Finding the strain along [001] under uniaxial stress at which FeNi (P4/mmm) has the transverse strain we want

Take FeNi (P4/mmm). We change its strain along [001] under uniaxial stress until the transverse strain is −0.4 %, within 0.1 %. The calculations are PBEsol, done in VASP. There are runs at -2.4, -1.2, +1.2 and +2.4 %. Those are the only settings we can use.

Start with +2.4 %. The value comes out at −0.9 %. The value came out too low. What we know is that a crystal that is stretched in one direction usually shrinks across it. So −1.2 % is the sensible next step. It gives 0.5 %. Use the last two points for a linear estimate. That gives about +1.1 %. The available setting nearest to it is +1.2 %, with −0.4 %. That is close enough to the target. The search took three runs.